The mean nearest-neighbour distance of CuSnO2 (P4mm) as a function of the biaxial strain in the (001) plane

Calculations with PBE+D3(BJ) in VASP are used to find a biaxial strain in the (001) plane for CuSnO2 (P4mm). At that setting, the mean nearest-neighbour distance should equal 2.0014 Å within 0.0020 Å. Only the settings -3.6, -2.4, -1.2 and 0 % can be computed. Values between them are not available.

The search starts at 0 %, which gives 2.0316 Å.

The current value is too high. We recall that stretching a crystal usually moves its atoms apart. This points to -1.2 % as the next setting, and the calculation gives 2.0168 Å.

A straight line through the last two runs reaches the target at about -2.4 %. The nearest available setting is -2.4 %. It gives 2.0023 Å.

This lies within the tolerance of the target, so the search ends.